**Share of Ge replaced by Si required for a target band gap in ZnGeO3 (R3c)**

The aim is to find the share of Ge replaced by Si at which ZnGeO3 (R3c) has a band gap of 4.496 eV, to within 0.100 eV. Calculations were performed with SCAN+rVV10 using VASP. The geometries used here were obtained from an earlier relaxation with HSE06. The search is restricted to the computed settings, namely 0, 25, 75 and 100 %.

A first calculation at 0 % gives 2.327 eV. A value that is too low at the outermost setting leaves only one direction open. This was the outcome of the first run, and the search continued with 75 %, which gave 3.845 eV.

The previous step approached the target without reaching it. A run further on, at 100 %, yields 4.475 eV. With this result the target of 4.496 eV is met within the tolerance, and the search ends.

The following table gives all runs described above, in the order in which they were made.

```
share replaced (%),band gap (eV)
0,2.327
75,3.845
100,4.475
```